This section searches 9 crystals that contain barium for a shear modulus of 40.0 GPa, with a tolerance of 3.0 GPa. The shear modulus is calculated for each candidate in turn, with PBEsol in the unnamed code. The following values of formation energy come from earlier calculations on the candidates.

| candidate | structure | formation energy (eV/atom) |
|---|---|---|
| Ba2Ag2BiAs | P-3m1 | -0.71 |
| BaZnSO | Cmcm | -1.87 |
| Ba2TiPbO6 | Amm2 | -2.47 |
| BaNaTi2O6 | P4/mmm | -2.75 |
| BaCu2S2 | I4/mmm | -1.01 |
| Ba3MoO6 | C2/m | -2.64 |
| Ba3ZrNb2O9 | P-3m1 | -3.09 |
| BaAs | P-6m2 | -1.03 |
| BaSrTiNbO6 | Pmmm | -3.11 |

The choice is guided by a trend seen in earlier results for crystals that contain barium: those with a higher formation energy mostly show a lower shear modulus.

For the first candidate, BaCu2S2, the result is 35.1 GPa.

The value falls short of the target. Next is BaAs, which has a lower formation energy (-1.03 eV/atom), and it gives 16.5 GPa.

Contrary to the rule of thumb, BaAs took the value further from the target. The formation energy is evidently not the only factor, and the search goes on. Since the value is too low, the search turns to a lower formation energy, choosing BaZnSO (-1.87 eV/atom). It gives 38.9 GPa.

This is the crystal the search was looking for, found after three runs.